### Lattice parameter c of Si7C (P3m1) as a function of pressure

At which pressure does the lattice parameter c of Si7C (P3m1) reach 12.140 Å, within 0.007 Å? Calculations with LDA in SIESTA answer this question. At present, runs can be set up at 0, 1.5, 3 and 6 GPa only.

The first run, at 0 GPa, gives 12.182 Å. So far the value is too high. Since pressure usually shortens the lattice parameters, the next setting lies on the side that corrects this, and 3 GPa gives 12.102 Å. From a linear estimate through the last two runs, the target lies at about 1.6 GPa. The closest setting, 1.5 GPa, gives 12.141 Å. With this, the search is complete after three runs.